Out of 10 crystals of space group R-3, the goal is one with a minimum direct gap of 2.787 eV, within 0.100 eV. Candidates are calculated one after another with LDA in CP2K. Before these calculations, the structures had been relaxed with a different method, PBEsol.

The mean atomic mass is already known for every candidate, as listed below.

| candidate | mean atomic mass (u) |
|---|---|
| YCu3Se3 | 73.8 |
| GaInO3 | 46.5 |
| KBrF6 | 29.1 |
| LaCu3S3 | 60.8 |
| YCu3Te3 | 94.6 |
| ScCu3S3 | 47.4 |
| MgSnO3 | 38.2 |
| GaFeO3 | 34.7 |
| ScGaBi2O6 | 62.9 |
| CaCdC2O6 | 27.3 |

Earlier results for crystals of space group R-3 show that those with a higher mean atomic mass mostly have a smaller minimum direct gap. That is a useful guide when choosing the next candidate.

1. I started with LaCu3S3, which gives 1.240 eV.
2. That is too low, so the next candidate should have a lower mean atomic mass: MgSnO3, with 38.2 u. It gives 2.733 eV.

So this crystal is the one, found after two runs.